## Which of the crystals of space group P4/mmm that contain silicon has the wanted longitudinal speed of sound

We look among 9 crystals of space group P4/mmm that contain silicon for one whose longitudinal speed of sound is 4.15 km/s, to within 0.06 km/s. Each candidate is calculated separately with PET-OMat-S in UPET.

Known beforehand, the mean atomic mass of the candidates:

```
candidate	mean atomic mass (u)
CoMoSi2	52.8
TiNiSi2	40.7
V2SiN	36.0
HfNbSiC	77.9
HfNiSi2	73.3
CoIrSi4	60.6
TiTaSi2	71.2
Ni2HgSi	86.5
ZrNiSi2	51.5
```

In earlier results for crystals of space group P4/mmm that contain silicon, mean atomic mass and longitudinal speed of sound mostly move in opposite directions: a higher mean atomic mass, a lower longitudinal speed of sound. That tells us where to look. We start with V2SiN, which gives 7.37 km/s. Since that is too high, we pick a crystal with a higher mean atomic mass, namely Ni2HgSi at 86.5 u. It gives 4.16 km/s. So this is the crystal we were looking for.